The question is which of 10 crystals that contain indium has an elastic constant C13 of 106 GPa, within 3 GPa. Candidates were calculated one after another with PBE using the unnamed plane-wave code. For each candidate, the mean nearest-neighbour distance is known from previous calculations and is shown in the table below.

| candidate | structure | mean nearest-neighbour distance (Å) |
|---|---|---|
| GaIn2SbAs2 | P3m1 | 2.65 |
| Ti2InNi2P | R3m | 2.38 |
| Sc3In2N5 | R-3m | 2.28 |
| GaInBAs3 | P3m1 | 2.32 |
| GaIn5P6 | P31m | 2.50 |
| AlInAs2 | P-4m2 | 2.54 |
| ScInO3 | R32 | 2.11 |
| Ga3InN4 | P3m1 | 1.98 |
| AlGa2In2Sb5 | R3m | 2.74 |
| AlInCdO4 | R3m | 2.02 |

The selection was guided by earlier results for crystals that contain indium, in which a larger mean nearest-neighbour distance is mostly accompanied by a lower elastic constant C13.

First, GaIn2SbAs2 was calculated, yielding an elastic constant C13 of 24 GPa.

Too low a result led to the choice of a crystal with a smaller mean nearest-neighbour distance, namely AlInCdO4 (2.02 Å), which yielded 114 GPa.

A straight line through the last two results places the target at a mean nearest-neighbour distance of about 2.08 Å. Of the remaining candidates, ScInO3 comes nearest (2.11 Å), and it gave 107 GPa.

This crystal was therefore identified as the one sought, after three runs.